The question for CrMo3N4 (P-6m2) is at which biaxial strain in the (0001) plane its mean nearest-neighbour distance reaches 2.0914 Å, within 0.0010 Å. I am answering it with PBEsol calculations in VASP. I can only run calculations at the following settings: -1.6, -0.8, 0, +0.8 and +1.6 %.

At 0 % I get 2.0972 Å. The value so far was too high. Since stretching a crystal usually moves its atoms apart, I moved to -0.8 %, on the side this points to, and obtained 2.0907 Å. Since this is within the tolerance, no further runs were needed. Interpolated between my runs, a value of exactly 2.0914 Å corresponds to roughly -0.714 %.